Dependence of the in-plane stress of Sn4TeSe3 (Cmmm) on the biaxial strain in the (010) plane

A search was made for the biaxial strain in the (010) plane at which the in-plane stress of Sn4TeSe3 (Cmmm) equals 1.405 GPa to within 0.300 GPa, using mBEEF as implemented in VASP. Calculations are available only at -2.4, -1.2, +1.2 and +2.4 %, so the search is confined to these settings.

At +2.4 %, the initial run yields 2.889 GPa. It is known that more stretching needs more tensile stress. As the result so far was too high, the search continued with -1.2 %, yielding -1.639 GPa. The straight line connecting the two latest results crosses the target at about +1.2 %, and the nearest available choice, +1.2 %, gives 1.500 GPa. This is close enough to the target of 1.405 GPa, and the search ended after three runs.

All runs mentioned in the preceding account are summarized below in their original order.

```
strain (%)  in-plane stress (GPa)
2.4                         2.889
-1.2                       -1.639
1.2                         1.500
```